Matching a target shear modulus within crystals that contain niobium

Using PET-OMAD-S in UPET, we calculate the shear modulus of 12 crystals that contain niobium one by one until one comes within 5.0 GPa of 184.1 GPa.

Earlier calculations give the mean nearest-neighbour distance for each candidate:

| candidate | mean nearest-neighbour distance (Å) |
|---|---|
| TaNbP2 (C2) | 2.51 |
| Nb2WMoAs4 (Pmm2) | 2.57 |
| Nb2Fe2SbAs (P-4m2) | 2.49 |
| Zr2TaNbN4 (P2_1/m) | 2.20 |
| ZrNb3Mo2N6 (P3m1) | 2.20 |
| NbRuSb (half-Heusler) | 2.65 |
| Zr2Ti2NbN5 (Immm) | 2.17 |
| NbSnC2 (P-3m1) | 2.12 |
| YNbBe2Ge2 (P-3m1) | 2.39 |
| TaNb2B6 (R-3m) | 2.00 |
| Nb4AsP3 (Fdd2) | 2.52 |
| Ti2NbMoSi4 (Pmm2) | 2.60 |

The choice is guided by a trend seen in earlier results for crystals that contain niobium: the ones with a larger mean nearest-neighbour distance mostly have a lower shear modulus.

Starting with Zr2TaNbN4, we get 149.4 GPa. That is too low, so we pick a crystal with a smaller mean nearest-neighbour distance next: TaNb2B6, whose mean nearest-neighbour distance is 2.00 Å. It gives 186.3 GPa. So this crystal matches within the tolerance, and the search stops here.